### Screening crystals that contain barium by bulk modulus

The search covers 12 crystals that contain barium and looks for a bulk modulus of 113.67 GPa ± 5.00 GPa. Each candidate gets its own SevenNet-0 calculation in SevenNet.

Earlier calculations give the formation energy of each candidate:

```
candidate,structure,formation energy (eV/atom)
Ba2NbSnO6,Fm-3m,-2.5028
BaGa3Sn2,P-3m1,-0.3065
Ba3GeO,Pm-3m,-1.3316
BaSrNb2O6,P4/mmm,-2.7979
Ba4PbO5,I4/mmm,-2.2544
BaScNbSnO6,R3m,-2.6875
Ba2TiTaO6,Fm-3m,-3.0692
BaTi2SnO6,Fm-3m,-2.6691
BaAlGaH2O3,P-62c,-1.7009
BaSrTiNbO6,Pmmm,-2.9768
BaRu2PbO6,P4/mmm,-1.3485
Ba3Ru2O7,I4/mmm,-1.9395
```

Earlier results on crystals that contain barium guide the selection. Where the formation energy is higher, the bulk modulus is mostly lower.

1. We start with BaAlGaH2O3. Its bulk modulus comes out as 76.96 GPa.
2. The value is too low. Next comes Ba4PbO5, with a lower formation energy of -2.2544 eV/atom, and it gives 65.31 GPa.
3. For Ba4PbO5, the value moves the wrong way. The formation energy alone does not settle the outcome. Since the value is too low, we choose Ba2TiTaO6, whose formation energy is lower at -3.0692 eV/atom. Its result is 153.85 GPa.
4. A linear estimate points to a formation energy of roughly -2.6994 eV/atom. The closest remaining candidate is BaScNbSnO6, with -2.6875 eV/atom. It yields 112.37 GPa.

This is the crystal sought. The search takes four runs in all.